This memo reports a search among 11 crystals of space group C2/m for one with a net spin moment per atom of 1.1 μB, to within 0.1 μB. Candidates are calculated one after another with r2SCAN using VASP.

From earlier calculations, the volume per atom of each candidate is:

```
candidate,volume per atom (Å³)
Cr5Te8,25.844
Ca2ScRuO6,12.016
In3WMo2O12,12.113
CsCrCl3,28.525
CrCo2Se4,17.622
Ca2YRuO6,12.967
Na3Ti2CoO6,10.447
CrAgO2,11.931
MnCo2Se4,18.100
Cu2As2O7,12.334
Ca4RhIrO8,12.591
```

Earlier results for crystals of space group C2/m show that those with a larger volume per atom mostly have a larger net spin moment per atom. This guides the choice of candidates. First up is CrCo2Se4, at 0.6 μB. Since the result falls short, Cr5Te8 is chosen for its larger volume per atom of 25.844 Å³. Result: 1.1 μB. Since this crystal fits, the search stops after two runs.